### On the choice of pressure for a specified band gap in NaLi3H8N4 (C2)

The question is at which pressure the band gap of NaLi3H8N4 (C2) reaches 4.410 eV, within 0.030 eV. It is answered by calculations with HSE06 in VASP. The geometries on which these values rest were obtained by relaxation with PBEsol. At settings other than 0, 1.5, 3 and 4.5 GPa, no runs could be done.

The first run, at 0 GPa, gives 4.173 eV.

The first run was made at one end of the available range of settings, and its value was too low. Only settings on one side therefore remain, and the next run, at 1.5 GPa, gives 4.422 eV. The result therefore agrees with the target of 4.410 eV within the tolerance, and no further run is needed.